The question is which of 9 sheets that contain gallium has an ionisation energy of 4.78 eV, within 0.07 eV. We calculate the ionisation energy one candidate at a time, with PBE in CP2K 2026.2.

The following table lists the band gap for each candidate, taken from earlier calculations.

| candidate | band gap (eV) |
|---|---|
| GaIn2S3 | 1.834 |
| Ga4SeS5 | 2.127 |
| GaP | 1.088 |
| GaClO | 1.266 |
| Ga3P2N | 0.911 |
| GaTeCl | 2.263 |
| GaN | 2.106 |
| GaSb3Te4Se2 | 0.577 |
| NaGaI4 | 1.052 |

Earlier results for sheets that contain gallium show that those with a larger band gap mostly have a higher ionisation energy, and this guides the choice.

The first candidate is GaN, and its ionisation energy comes out as 5.29 eV. The result exceeds the target. Next comes GaIn2S3, with a smaller band gap of 1.834 eV, and it gives 6.36 eV. The result for GaIn2S3 went against the rule of thumb, away from the target. This shows the band gap is not the whole story, and the search continues. Since the value is too high, we pick a candidate with a smaller band gap. That is Ga3P2N, at 0.911 eV, which yields 4.88 eV. We are above the target, so we move to a smaller band gap and take GaSb3Te4Se2 (0.577 eV). The result is 4.80 eV. This crystal satisfies the requirement, and we can stop after four runs.